### Setting the lattice parameter a of Ti3V2Si3 (P6_3/mcm) by variation of share of V replaced by W

Calculations (PBE, GPAW) are used to find at which share of V replaced by W the lattice parameter a of Ti3V2Si3 (P6_3/mcm) equals 7.345 Å, to within 0.004 Å. The available settings are limited to 0, 25, 50, 75 and 100 %.

At 75 %, 7.398 Å is obtained.

Too high, but one run does not show which way to go. At 50 %, 7.385 Å is obtained.

Since the last step fell short, the setting is moved on to 25 %, which gives 7.363 Å.

A straight line through the last two runs reaches the target at about 5 %. The nearest available setting, 0 %, gives 7.343 Å.

This falls within the tolerance, so no further settings were tried.